# Finding the pressure that gives CoNiSi2 (Pmc2_1) a target mean nearest-neighbour distance

The question is at which pressure the mean nearest-neighbour distance of CoNiSi2 (Pmc2_1) reaches 2.2478 Å, within 0.0010 Å. This is answered by calculations with PBE in VASP 6.6.1. Calculations can be carried out at 0, 3, 6, 9 and 12 GPa only.

The first run, at 0 GPa, gives 2.2787 Å. The value so far is too high. Since pressure usually brings the atoms closer together, the next run uses 6 GPa, which gives 2.2604 Å.

A straight line through the last two runs reaches the target at about 10.1 GPa. The nearest available setting is 9 GPa, which gives 2.2523 Å. A linear estimate from the last two runs puts the target at about 10.7 GPa. The closest setting available, 12 GPa, was used and gives 2.2448 Å. No available setting reaches the target of 2.2478 Å within tolerance. It is bracketed by the neighbouring settings 9 GPa and 12 GPa, of which 12 GPa is closer, with 2.2448 Å. From a straight line between the two results, the target would be met at about 10.8 GPa.

The runs are summarized in the following table, in chronological order.

| pressure (GPa) | mean nearest-neighbour distance (Å) |
|---|---|
| 0 | 2.2787 |
| 6 | 2.2604 |
| 9 | 2.2523 |
| 12 | 2.2448 |